Pressure required for a target mean nearest-neighbour distance in FeNiPt2 (P4/mmm)

This search finds the pressure for which FeNiPt2 (P4/mmm) reaches a mean nearest-neighbour distance of 2.659 Å, with a tolerance of 0.001 Å. Runs use SevenNet-l3i5 in SevenNet. Calculations can be set up at 0, 1.5, 3 and 4.5 GPa and at no other settings.

At 0 GPa, the result is 2.671 Å.

The current value is too high, and pressure usually brings the atoms closer together. The search therefore moves to 1.5 GPa. The result there is 2.665 Å.

A straight line through the last two runs reaches the target near 3.0 GPa. The nearest available setting, 3 GPa, gives 2.659 Å.

The target is met within the tolerance, which ends the search.

All runs are collected in the following table in the order of execution.

```
pressure (GPa)  mean nearest-neighbour distance (Å)
0                                             2.671
1.5                                           2.665
3                                             2.659
```